Finding the pressure at which the density of states near the Fermi level of ZrW2Mo (P2/m) is 0.724 states/eV per atom, within 0.006 states/eV per atom, took several SCAN calculations in VASP 6.6.1, which I describe below. I should add that the structures used here had already been relaxed with PBE. Bear in mind that the calculations can be set up at 0, 5, 10 and 20 GPa and at no other settings.

To begin with I tried 0 GPa, which gave 0.772 states/eV per atom.

With the first run at the very end of the range and its value too high, there was just one direction left to go. 10 GPa came next and gave 0.714 states/eV per atom.

The results at 0 GPa and 10 GPa lie on either side of the target, so I ran 5 GPa, which sits between them. It came out at 0.743 states/eV per atom.

No setting reached the target in the end. 5 GPa and 10 GPa are neighbours among the available settings, and 0.724 states/eV per atom lies between their results, yet neither result falls within the tolerance. The closer of the two is 10 GPa, with 0.714 states/eV per atom, and a straight line between them reaches the target at about 8.3 GPa.

Below is the full list of those runs, kept in the order in which they were made.

```
pressure (GPa)  DOS within 0.2 eV of the Fermi level (states/eV per atom)
0                                                                   0.772
10                                                                  0.714
5                                                                   0.743
```